## Searching crystals of space group Imm2 for a target volume per atom

Which of 11 crystals of space group Imm2 has a volume per atom of 29.5 Å³, within 0.7 Å³? The volume per atom is calculated with CHGNet 0.3.0 in the chgnet package, one candidate at a time.

Each candidate comes with its mean atomic mass, which is already known:

```
candidate,mean atomic mass (u)
AlGa6Sb7,93
In2Se3,93
Ga5SbAs4,77
Mg2ZnCd4HgTe8,112
In3SbP2,88
MgCdHg3S5,90
ZnHg2Te3,142
SiGe2,58
CoNiIrSi6,53
SnPb2Te2Se,145
BaSrZnO3,56
```

The choice of candidate rests on a trend from earlier results for crystals of space group Imm2. Those with a higher mean atomic mass mostly show a larger volume per atom. The calculation for Ga5SbAs4, the first candidate, gives 24.9 Å³. The value falls short of the target. A crystal with a higher mean atomic mass is next, AlGa6Sb7 with 93 u, and it gives 29.9 Å³. That meets the tolerance. The search ends here after two runs.